# Finding the biaxial strain in the (001) plane that gives CeFeSi (P4/nmm) a chosen mean nearest-neighbour distance

For CeFeSi (P4/nmm), the biaxial strain in the (001) plane is to be found at which the mean nearest-neighbour distance comes to 2.5190 Å ± 0.0020 Å. Each setting is calculated with PBEsol in VASP 6.6.1. Within this protocol, a run can be made at each of 0, +0.75, +1.5 and +2.25 %, and at no setting outside this list.

Starting at +2.25 %, the result is 2.5239 Å. So far the result is too high. It is known that stretching a crystal usually moves its atoms apart. The search therefore continues with +0.75 %, and the calculation returns 2.5077 Å. A straight line through the last two runs reaches the target at about +1.80 %. The nearest available setting is +1.5 %, which gives 2.5156 Å. Settings +1.5 % and +2.25 % are adjacent, and their results enclose the target of 2.5190 Å. Both miss it by more than the tolerance. The best available choice is +1.5 %, which gives 2.5156 Å. A straight line between the two points crosses the target near +1.81 %.

All runs of this procedure are summarised in the following table, in chronological order.

| strain (%) | mean nearest-neighbour distance (Å) |
|---|---|
| 2.25 | 2.5239 |
| 0.75 | 2.5077 |
| 1.5 | 2.5156 |